Here's a search through 9 single layers for an ionisation energy of 6.0 eV (tolerance 0.1 eV). Each ionisation energy is a PBE+D4 calculation in VASP, done one candidate at a time. Structural relaxation was done separately, with PBE, before any of these values were calculated. Here is the band gap for each candidate, taken from earlier calculations:

```
candidate,band gap (eV)
MgCd3I8,2.403
Mg3CdI8,2.437
CdI2,2.477
Bi4Te3Se3,0.860
MgI2,3.640
Ga2SeS,2.004
Bi4Te3O3,0.499
MgCdI4,2.304
GaS,2.334
```

For single layers, earlier results suggest that those with a larger band gap mostly have a higher ionisation energy too. That helps narrow down which candidate to try.

1. I started with MgCdI4, which gives 6.4 eV.
2. That's above the target. Next is Ga2SeS, whose band gap is smaller at 2.004 eV, and it gives 6.0 eV.

This one meets the target of 6.0 eV, so the search ends here after two runs.